**A target band gap among crystals of space group P3m1**

A band gap of 1.88 eV, within 0.10 eV, is sought among 9 crystals of space group P3m1. Candidates are calculated one after another with MS1 in VASP. Earlier calculations give the volume per atom of each candidate. The table below lists them.

```
candidate,volume per atom (Å³)
Ga6SbAs3P2,23.09
MgZn3S4,20.57
MgCdS2,24.28
MgZn3Se4,23.87
In6SbAs3P2,28.87
BeCdTeSe,25.62
Al6SbAs3P2,23.34
ZnBeTeSe,22.78
YBiO3,14.68
```

For crystals of space group P3m1, earlier results link a larger volume per atom with a smaller band gap in most cases. The choice of the next candidate followed this rule.

The search begins with YBiO3, which gives 2.68 eV. This exceeds the target. MgZn3S4 is chosen next, since its volume per atom of 20.57 Å³ is larger. The result is 2.84 eV. The result for MgZn3S4 goes against the rule of thumb. It lies further from the target. Factors other than the volume per atom matter as well. The search goes on. To bring the value down, the next candidate needs a larger volume per atom. That is MgZn3Se4, with 23.87 Å³, which gives 1.93 eV. This crystal is the one sought. The search needed three runs in total.